Screening crystals that contain gallium for a target maximum zone-centre phonon frequency without LO shift

We search 12 crystals that contain gallium for a maximum zone-centre phonon frequency without LO shift of 440.6 cm⁻¹. The tolerance is 20.0 cm⁻¹. Candidates are calculated one after the other with r2SCAN in the unnamed plane-wave code. We already know the mean atomic mass of all candidates. The table shows it.

| candidate | structure | mean atomic mass (u) |
|---|---|---|
| ScGaN2 | R-3m | 35.7 |
| Al2GaN3 | P6_3mc | 27.6 |
| Ga4P3N | P-4m2 | 48.2 |
| Al2Ga2As3P | P-4m2 | 56.1 |
| GaAlN2 | Pmn2_1 | 31.2 |
| AlGaIn2As4 | R3m | 78.3 |
| GaIn2As2P | P3m1 | 80.0 |
| Sc4GaN5 | R-3m | 32.0 |
| YGa5Co | P4/mmm | 70.9 |
| ScAlGa2O6 | R3 | 30.7 |
| AlGa2In3As6 | P31m | 80.0 |
| NbGa3 | I4/mmm | 75.5 |

In earlier results for crystals that contain gallium, a lower maximum zone-centre phonon frequency without LO shift mostly comes with a higher mean atomic mass. Candidates are chosen with this in mind. The search begins with GaAlN2, which gives 733.6 cm⁻¹. This is too high, so a crystal with a higher mean atomic mass is next: Al2Ga2As3P, with 56.1 u. It gives 427.1 cm⁻¹. The tolerance is met. The search is complete after two runs.